### Ga2In2Se3S (P3m1): the biaxial strain in the (0001) plane required for a given in-plane stress

The question was at which biaxial strain in the (0001) plane the in-plane stress of Ga2In2Se3S (P3m1) reaches 2.0 GPa, within 0.2 GPa. It was answered by calculations with PBE+D3(BJ) in VASP. Runs can only be carried out at the following settings: -2.4, -1.2, +1.2 and +2.4 %.

The search was started at −1.2 %, where −1.2 GPa was obtained. Because the result so far was too low and more stretching needs more tensile stress, +1.2 % was chosen next. It gave 1.0 GPa. The last two runs, joined by a straight line, reach the target at about +2.3 %. The run at +2.4 %, the nearest available setting, gave 2.0 GPa. With this result the target of 2.0 GPa is reached within the tolerance, and the search was ended after three runs.